At which uniaxial strain along z does Ti (hcp) have a shortest interatomic distance of 2.839 Å, within 0.005 Å? This is determined with r2SCAN calculations in the unnamed plane-wave code. Runs are possible only at -1.63, 0, +0.44, +0.63 and +3.35 %.

The search begins at +0.44 %, with a result of 2.880 Å. The value is too high. Since stretching a crystal usually moves its atoms apart, the next run uses -1.63 %, which gives 2.841 Å. The target is met within the tolerance, which ends the search.